The task is to find the share of Zr replaced by Sn that brings the density of Zr3HfO8 (C2/m) to 7.01 g/cm³, within 0.08 g/cm³. Each run is a SevenNet-l3i5 calculation in SevenNet. Runs are available only at 0, 33.3, 66.7 and 100 %.

We begin at 0 %. The result is 6.09 g/cm³.

The first run used an extreme setting. Its value is too low. Only settings on one side remain. The next run uses 33.3 %. It gives 6.47 g/cm³.

A straight line through the last two runs reaches the target at about 81 %. The nearest available setting is 66.7 %. It gives 6.85 g/cm³.

The value moved toward the target but did not reach it. We continue to 100 %, which gives 7.24 g/cm³.

No available setting meets the target of 7.01 g/cm³. The neighbours 66.7 % and 100 % bracket it. Both results miss by more than the tolerance. The nearer one is 66.7 %, at 6.85 g/cm³. Between the two, a straight line crosses the target near 80 %.